Search for the biaxial strain in the (100) plane that gives LuScSi2O7 (C2) a target minimum direct gap

At which biaxial strain in the (100) plane does LuScSi2O7 (C2) have a minimum direct gap of 4.48 eV? A deviation of up to 0.02 eV is accepted. The search uses PBE calculations run in CP2K 2026.2. The calculations used structures relaxed earlier with PBEsol. Calculations can be performed at 0, +1.2, +2.4 and +3.6 % and at no other setting.

The search starts at 0 %. The result is 4.91 eV. Step one took the extreme setting. The value came out too high. This leaves settings on a single side. +2.4 % is chosen next. The result is 4.64 eV.

A linear estimate from the last two runs gives about +3.8 %. The closest setting available is +3.6 %. The run there gives 4.47 eV. The condition is fulfilled. No further runs are needed.